At which pressure does the lattice parameter a of MgCdSnO3 (P4mm) come to 3.9213 Å, give or take 0.0030 Å? We answer this with PBE+D3(BJ) runs in VASP. The available settings are limited to 0, 2, 4 and 6 GPa, and the answer must be sought among these.

First run at 2 GPa: 3.9422 Å. 4 GPa is the next setting to try, since the current value is too high and pressure usually shortens the lattice parameters. It comes out at 3.9233 Å. This falls within the tolerance of the target, and the search ends after two runs.